The aim is to find, among 11 point defects in crystals that contain silicon, a crystal with a maximum gap near the Fermi level of 0.41 eV, to within 0.10 eV. Each candidate is calculated in turn with PBEsol in VASP. For each candidate, the distance to the site's neighbours is already known from earlier calculations:

```
candidate	crystal structure	defect	mean distance to neighbours (Å)
TiSiO4	Cmmm	12.5% Al	1.90
ZnCdSiGeO6	R3	Ga-doped, cell of 40 atoms	2.23
Si3Bi2O9	P6_3/m	Se-doped, cell of 28 atoms	2.25
Si3GeO8	C2/m	11.1% Al	1.87
Si	diamond	1.85% P	2.35
SiSn	R3m	Al-doped, cell of 30 atoms	2.53
SiGe5N8	F-43m	Ga-doped, cell of 28 atoms	1.92
HfSiC2	P3m1	8.33% P	2.43
TiSi2GeO8	Pm	Al-doped, cell of 48 atoms	1.89
Si3SnO8	C2	Ge-doped, cell of 24 atoms	1.74
Ti2Pt2SiGe	P-4m2	25% Ta, −0.75% biaxial strain in the (001) plane	2.53
```

I rely on a trend from earlier results for point defects in crystals that contain silicon: those whose distance to the site's neighbours is larger mostly have a maximum gap near the Fermi level that is smaller.

I start with Ge-doped Si3SnO8, which gives 3.45 eV. Too high. I pick Al-doped SiSn, with a larger distance to the site's neighbours of 2.53 Å, and get 0.31 eV. This is the crystal I was looking for, so the search ends here.